Here's the question: at which share of Ti replaced by Hf does the lattice parameter a of Ti3VO8 (Cm) reach 12.650 Å, to within 0.030 Å? We answer it with SevenNet-0 calculations in SevenNet 0.13.0. Here the choice is fixed in advance: a run is possible at 0, 33.3, 66.7 and 100 % and at no other setting.

Our first run is at 100 %, and it returns 13.041 Å. Look at where we started: an end of the range, and the value was already too high. Only one direction is left, so we go to 33.3 %, which gives 12.520 Å. Now we've bracketed it somewhere between 33.3 % and 100 %. The next run is at 66.7 %, between the two, and gives 12.671 Å. Close enough to 12.650 Å, and the search ends after three runs. An interpolation between the runs gives about 62.1 % as the setting for exactly 12.650 Å.

Below is every run from the steps above, kept in the order they happened.

| share replaced (%) | a (Å) |
|---|---|
| 100 | 13.041 |
| 33.3 | 12.520 |
| 66.7 | 12.671 |